The question is at which biaxial strain in the (10-10) plane the volume per atom of LaScAl2O6 (P-3m1) reaches 12.112 Å³, within 0.007 Å³. This is answered by calculations with PET-OMat-S in UPET. Runs can only be performed at the following settings: -0.5, 0, +0.5 and +1 %.

The initial run was done at -0.5 % and yields 12.069 Å³. The value so far is too low. Since stretching a crystal usually gives it more volume, the next run uses +0.5 %, which gives 12.160 Å³. The linear estimate based on the last two points is about -0.03 %. Since 0 % is the nearest setting that can be used, it was run next and yields 12.113 Å³. That lies within the tolerance, and no further runs were needed.